Which biaxial strain in the (001) plane gives W3MoO12 (Pmm2) an in-plane stress of 3.63 GPa, to within 0.70 GPa? PBEsol runs in the unnamed code settle this. Only the settings -1.6, -0.8, +0.8 and +1.6 % are available for runs.

First run: -0.8 %, giving -3.44 GPa. The result so far is too low. As more stretching needs more tensile stress, the search moves to +0.8 %, which yields 3.54 GPa. The target 3.63 GPa is met within the tolerance, and the search ends.